**Adjusting the biaxial strain in the (010) plane to set the strain normal to the plane of BaCaAl7Ga (P2)**

We sought the biaxial strain in the (010) plane at which BaCaAl7Ga (P2) had a strain normal to the plane of -1.150 %, within 0.200 %, and answered the question with SevenNet-l3i5 in SevenNet. Calculations could be performed at -2, -1, +1 and +2 %, and at these settings alone.

A first run was made at +2 %. It gave -2.326 %. The current result was too low. As a crystal that is stretched in a plane usually gets thinner across it, the setting was moved to +1 %, where the value came out at -1.206 %. With this value inside the tolerance, the search was complete after two runs.